**Search over share of S replaced by Se for a target mean nearest-neighbour distance in Mo2TeS3 (single layer)**

The target is a mean nearest-neighbour distance of 2.561 Å for Mo2TeS3 (single layer), within 0.005 Å. To find the share of S replaced by Se that gives it, runs with r2SCAN in GPAW were made. Only the following settings are available for the runs: 0, 16.7, 66.7, 83.3 and 100 %.

With the first setting, 0 %, the value is 2.452 Å. A value that is too low, from a first run at an extreme setting, leaves settings on one side only. Next in line was 66.7 %, which gave 2.504 Å.

Right direction, not far enough. Going further, to 83.3 %, gives 2.528 Å. Since the last step did not go far enough, 100 % is tried next, giving 2.559 Å. Since the result falls within the tolerance of the target, the search ends.